Calculations in GPAW with r2SCAN are used here. They should find the biaxial strain in the (001) plane at which NaZnAs (P4/nmm) reaches a band gap of 0.742 eV, within 0.010 eV. Each run must use one of the listed settings. These are 0, +0.75, +1.5 and +2.25 %.

Run one is at 0 %. It yields 0.913 eV. Because the first run sat at the end of the range and came out too high, only one side can be searched. +0.75 % is tried next. It yields 0.829 eV.

Next comes a linear estimate. The last two runs point to about +1.53 %. At +1.5 %, the closest setting, the result is 0.745 eV. At +1.5 %, the result of 0.745 eV meets the target. In total, three runs were made.